### Adjusting pressure to reach a target volume per atom for Ga3AsP2 (P3m1)

The task is to find the pressure at which Ga3AsP2 (P3m1) has a volume per atom of 20.51 Å³, to within 0.09 Å³. I use PET-MAD-S 1.6 in UPET for the runs. The available settings are 0, 2, 4, 6 and 8 GPa. I cannot run the calculation at any other value.

Starting at 0 GPa, I get 21.05 Å³. At this point the result was too high. It is known that pressure lowers the volume per atom, so the next run used 4 GPa and gave 20.04 Å³.

Drawing a straight line through the last two points, I expect the target at about 2.1 GPa. The run at 2 GPa, the nearest setting, gives 20.51 Å³. This result is close enough to the target of 20.51 Å³, and I end the search after three runs.